### Setting the lattice parameter a of Ca2ZrHfS6 (R3) by varying the pressure

Calculations with PBE in GPAW 26.7.0 are used to find the pressure at which Ca2ZrHfS6 (R3) has a lattice parameter a of 6.68 Å, to within 0.01 Å. Calculations are available for 0, 2, 4 and 8 GPa only.

A first run at 0 GPa gives 6.80 Å. So far the value is too high. 2 GPa is tried next, since pressure usually shortens the lattice parameters. It gives 6.74 Å.

A linear estimate from the last two runs places the target at about 4.0 GPa, so the nearest available setting, 4 GPa, is used. It gives 6.68 Å. The target of 6.68 Å is met within the tolerance, and the search is stopped.